Question: at which strain along [100] under uniaxial stress does the volume per atom of K2MnS2 (Ibam) reach 26.734 Å³, within 0.010 Å³? Answered with MACE-MPA-0+D3(BJ) calculations in MACE 0.3.16. Only the settings -1.5, -0.75, 0, +0.75 and +1.5 % are open for runs.

At 0 % the calculation gives 26.767 Å³. Current value: too high. It is known that stretching a crystal usually gives it more volume. This points to -1.5 % as the next setting, and it gives 26.659 Å³. A straight line through the last two runs reaches the target at about -0.46 %. Nearest available setting: -0.75 %, giving 26.714 Å³. No setting meets the tolerance. The target of 26.734 Å³ lies between the results for -0.75 % and 0 %, two neighbouring settings, but neither is close enough. The closer one is -0.75 %, at 26.714 Å³. A straight line between the two results reaches 26.734 Å³ at about -0.47 %.